Finding the biaxial strain in the (001) plane that gives Ga5InAs3P3 (Cm) a desired volume per atom

At which biaxial strain in the (001) plane does the volume per atom of Ga5InAs3P3 (Cm) come to 22.403 Å³, within 0.040 Å³? We settle this by calculations with r2SCAN in GPAW. Calculations are available only at the following settings: -2.25, -1.5, -0.75 and 0 %.

The first run, at 0 %, gives 22.532 Å³. The value so far is too high. Since stretching a crystal usually gives it more volume, the next setting to try is −1.5 %, which gives 22.106 Å³. The last two runs, joined by a straight line, suggest about −0.45 %. We therefore try −0.75 %, the nearest available setting, which gives 22.321 Å³. The search ends without a match. The target of 22.403 Å³ lies between the results for −0.75 % and 0 %, two neighbouring settings, yet neither is close enough. Of the two, −0.75 % comes nearest, with 22.321 Å³. Interpolating linearly between them places the target at roughly −0.46 %.